To find an effective hole mass of 0.33 mₑ within 0.03 mₑ among 9 crystals that contain selenium, we calculated the candidates one at a time with PBE in GPAW with local orbitals. The crystal structures were relaxed with PBEsol before these calculations. Here is the band gap for each candidate, taken from earlier calculations.

| candidate | structure | band gap (eV) |
|---|---|---|
| MgZnHg2Se4 | I-42m | 0.367 |
| Al4SeS3 | Pm | 1.870 |
| Ga4SeS3 | Pm | 1.770 |
| TaCu3SeS3 | R3m | 1.800 |
| In4SeS3 | Pm | 0.731 |
| ZnGa2Se4 | I-4 | 1.585 |
| TiSnSe4O12 | P-1 | 2.571 |
| GaCuSeS | Cc | 0.523 |
| MgZnHg2Se4 | C2 | 0.337 |

Among crystals that contain selenium, a larger band gap has mostly gone with a larger effective hole mass in earlier results, and the search uses that as a guide.

The search begins with GaCuSeS, at 0.25 mₑ. Too low. We move to a larger band gap and try In4SeS3 (0.731 eV), which gives 0.32 mₑ. This crystal is the one we were after, and the search ends.